### Biaxial strain in the (0001) plane at which NbMoCN (P3m1) attains the wanted Fermi velocity

For NbMoCN (P3m1), the biaxial strain in the (0001) plane giving a Fermi velocity of 3.08 ×10⁵ m/s within 0.04 ×10⁵ m/s is located with PBE calculations in Quantum ESPRESSO. Results can be obtained at -2.4, -1.2, 0, +1.2 and +2.4 % and at no intermediate or additional settings.

A first run is made at 0 %, giving 3.41 ×10⁵ m/s. This is too high, and the direction is not yet known, so a second run is made at +1.2 %. It gives 3.20 ×10⁵ m/s. From a straight line through the last two results, the target is expected at about +1.9 %. The run at +2.4 %, the nearest possible, gives 3.08 ×10⁵ m/s. Since the target is reached within the tolerance, the search is complete.